For Ru (fcc), the share of Ru replaced by Fe is varied until the Young's modulus lies within 9.0 GPa of 412.1 GPa. The Young's modulus at each setting is calculated with PET-OMat-S in UPET 0.3.1. Runs are available only at 0, 25, 50, 75 and 100 %.

At 50 %, the starting point, the result is 287.7 GPa. The result is below the target. To learn the direction, a run at 25 % follows, which gives 390.2 GPa. The last step went the right way but not far enough, so the next run is at 0 %. It gives 417.0 GPa. The value falls inside the tolerance, and the search ends here. The exact target of 412.1 GPa would lie near 4.6 %, judging by interpolation between runs.